NaLiNb2O6 (R3): finding the pressure that gives the wanted band gap

The task: find the pressure at which NaLiNb2O6 (R3) has a band gap of 3.17 eV, within 0.01 eV. We use PBEsol in Quantum ESPRESSO 7.5 for each run. Only a fixed set of settings can be run: 0, 2, 4 and 8 GPa.

At 4 GPa, the first run gives 3.19 eV.

The result is too high. To see which way to go, we need a second run. At 2 GPa we get 3.17 eV. This is close enough to the target of 3.17 eV, and we stop after two runs.